We seek the pressure at which Pd4SiGe (P-6m2) has a lattice parameter a of 4.208 Å, to within 0.002 Å, and we use PET-MAD-S 1.6 in UPET 0.3.1 to find it. We can run the calculation only at 0, 1.5, 3, 4.5 and 6 GPa.

We start the search at 0 GPa, which gives 4.223 Å. So far the value is too high. Given that pressure usually shortens the lattice parameters, the search turns to 1.5 GPa, where the calculation yields 4.214 Å. The last two runs, joined by a straight line, point to roughly 2.5 GPa. We choose 3 GPa, the nearest available setting, and find 4.205 Å. The target 4.208 Å falls between the results for 1.5 GPa and 3 GPa, which neighbour each other among the settings. Since neither result lies within the tolerance, the search ends with 3 GPa as the closest setting, at 4.205 Å. A straight line between the two results reaches the target near 2.5 GPa.

All runs from the preceding discussion appear in the table below in the order of their execution.

| pressure (GPa) | a (Å) |
|---|---|
| 0 | 4.223 |
| 1.5 | 4.214 |
| 3 | 4.205 |